### Screening crystals that contain nickel for a target Debye temperature

The task is to find, among 12 crystals that contain nickel, one whose Debye temperature is 308 K within 9 K. Calculations use PBE in VASP, one crystal at a time. The table gives the known mean atomic mass for every candidate.

| candidate | mean atomic mass (u) |
|---|---|
| VNiSi (half-Heusler) | 46 |
| Ni3Sn (Cu3Au type) | 74 |
| NiPd3 (Cu3Au type) | 94 |
| NiSi (P2_13) | 43 |
| Fe2Ni9Pt (P-3m1) | 70 |
| In3NiAg (P3m1) | 102 |
| Ni3Si (Cu3Au type) | 51 |
| CoNiPt2 (Pmmm) | 127 |
| Ni3Ge (Cu3Au type) | 62 |
| Ni3Au (Cu3Au type) | 93 |
| NiSi2 (fluorite) | 38 |
| NiH (rock salt) | 30 |

Among crystals that contain nickel, a higher mean atomic mass has mostly gone with a lower Debye temperature in earlier results, and the choice follows this.

For NiSi, the first candidate, the result is 406 K. Too high, so next is Ni3Sn, with its higher mean atomic mass (74 u). It comes out at 406 K. Above the target. A higher mean atomic mass is tried with In3NiAg (102 u), which gives 219 K. A linear estimate gives a mean atomic mass of about 89 u. The closest remaining candidate is Ni3Au, at 93 u, with 337 K. Joining the last two results by a straight line points to a mean atomic mass of about 95 u. Among the rest, NiPd3, at 94 u, is closest. Its result is 313 K. This is the crystal the search was for, and no further candidate is checked.